For MoSbP (Cmc2_1), the biaxial strain in the (100) plane giving a volume per atom of 17.71 Å³ within 0.02 Å³ is sought by calculation (MACE-MPA-0, MACE 0.3.16). Runs can be set up at -2.4, -1.6, -0.8 and 0 %. Intermediate settings are not possible.

First run at -1.6 %: 17.38 Å³. So far the value is too low. The next run uses 0 %, chosen because stretching a crystal usually gives it more volume. It gives 17.72 Å³. That meets the target 17.71 Å³ within tolerance. Search stopped after two runs.